The aim is to find the strain along [010] under uniaxial stress that brings the volume per atom of NbW4 (Fmmm) to 16.47 Å³ within 0.01 Å³, using PET-OMat-S calculations performed in UPET. The available runs are restricted to the settings -3, -2, -1 and 0 %.

A first calculation at 0 % gives 16.53 Å³. The last value was too high. Because stretching a crystal usually gives it more volume, the search continued at -1 %, where the value is 16.47 Å³. The result agrees with the target of 16.47 Å³ within the tolerance, so no further run is needed.